### Looking among crystals of space group I4/mmm for a set shear modulus

One at a time, 15 crystals of space group I4/mmm are calculated with PET-MAD-S 1.6 in UPET until one has a shear modulus of 109.8 GPa, within 5.0 GPa. Each candidate has a known mean nearest-neighbour distance from earlier calculations. They are as follows.

```
candidate	mean nearest-neighbour distance (Å)
Ba3Hf2Te7	3.01
Zn3Te2S	2.57
TaAl3	2.71
K2Na3I5	3.22
Zn2CdBr4F2	2.33
Zr3CN2	2.30
Na4LiBr5	2.87
Hf4CN2	2.24
Li4AgBr5	2.72
Cu3Br4F2	2.16
Ti2Nb2CN3	2.16
Ag3Pt	2.86
Nb2VCN2	2.10
K2Na3F5	2.32
Nb2Mo3	2.76
```

Among crystals of space group I4/mmm, a larger mean nearest-neighbour distance has mostly gone with a lower shear modulus in earlier results. The search uses this as a guide, within crystals of space group I4/mmm.

The first candidate is Ba3Hf2Te7, with a shear modulus of 15.2 GPa. The result falls short. Choosing a smaller mean nearest-neighbour distance leads to Zn2CdBr4F2 (2.33 Å), which gives 15.6 GPa. Too low. The next candidate should have a smaller mean nearest-neighbour distance, so Nb2VCN2 (2.10 Å) is tried. It gives 108.1 GPa. This is the crystal that was looked for, so the search ends here.